We look for the biaxial strain in the (001) plane that brings the band gap of AlIn5As2P4 (Cm) to 0.17 eV, allowing a deviation of 0.01 eV. The runs are PBEsol calculations carried out in GPAW. Here the available settings are 0, +1, +2 and +3 %, and results exist for no others.

At 0 %, the first run gives a value of 0.47 eV. We started at one end of the available settings, and the value there is too high. Only the settings on the opposite side can help, so the next run uses +2 % and yields 0.26 eV. The linear estimate from the last two runs is about +2.9 %, so the next run is at the nearest available setting, +3 %. It gives 0.17 eV. That is close enough to the target, and the search is complete after three runs.